Selection of a crystal by longitudinal speed of sound from crystals that contain copper

We sought, among 12 crystals that contain copper, a crystal with a longitudinal speed of sound of 3.13 km/s to within 0.10 km/s. Candidates were calculated one after another with SevenNet-l3i5 using SevenNet 0.13.0.

The volume per atom of each candidate, known from earlier calculations, is listed in the following table.

| candidate | structure | volume per atom (Å³) |
|---|---|---|
| CoCu5Sn6 | R-3 | 18.809 |
| CoNiCuIr | P3m1 | 12.261 |
| CuIr | P4/mmm | 13.575 |
| In5CuSe8 | F-43m | 26.480 |
| CuIr | C2/m | 14.183 |
| ZnCuTe2 | P3m1 | 27.414 |
| CuO | P4_2/mmc | 11.132 |
| Cu2S | Cmcm | 16.605 |
| BaCu3Ru4O12 | Im-3 | 10.826 |
| Al2CuAuO4 | P-6m2 | 10.880 |
| HfCu2HgS4 | I-42m | 21.749 |
| CuIrW2 | Pmm2 | 14.692 |

Among crystals that contain copper, a larger volume per atom has mostly been found together with a lower longitudinal speed of sound in earlier results, and the selection of candidates was guided accordingly.

The calculation for Al2CuAuO4, taken first, gives 5.98 km/s. With the value above the target, the search moved to In5CuSe8, a crystal with a larger volume per atom (26.480 Å³), which gives 3.53 km/s. As the result exceeds the target, we turned to a crystal with a larger volume per atom, namely ZnCuTe2 (27.414 Å³), which yields 3.15 km/s. As this value matches the target within the tolerance, the search ends with this crystal, after three runs in total.